Finding a target entropy at 298 K within crystals of space group Immm

Which of 11 crystals of space group Immm has an entropy at 298 K of 37.02 J/(K·mol of atoms), within 0.90 J/(K·mol of atoms)? Candidates are calculated one by one with PBEsol in VASP. Known from earlier calculations, the volume per atom values of the candidates are as follows.

| candidate | volume per atom (Å³) |
|---|---|
| TaPd2 | 15.266 |
| SiSn3O8 | 11.079 |
| SiGe3O8 | 9.023 |
| Li9BiSb2 | 17.502 |
| FeW2B2 | 10.134 |
| HfGe3O8 | 10.229 |
| Si3GeO8 | 8.247 |
| Ca2MgPd2 | 22.083 |
| Li9Bi2Sb | 17.919 |
| VPd2 | 13.846 |
| NbPd2 | 15.230 |

The choice rests on earlier results for crystals of space group Immm. There, the entropy at 298 K is mostly higher where the volume per atom is larger. A first run on NbPd2 returns an entropy at 298 K of 33.91 J/(K·mol of atoms). To bring the value up, the next candidate has a larger volume per atom: Li9BiSb2 (17.502 Å³). It returns 28.18 J/(K·mol of atoms). Volume per atom pointed one way, but the result for Li9BiSb2 went the other. The rule of thumb has limits. To bring the value up, the next candidate has a larger volume per atom: Ca2MgPd2 (22.083 Å³). It returns 37.10 J/(K·mol of atoms). That matches 37.02 J/(K·mol of atoms) within the tolerance, so this is the crystal.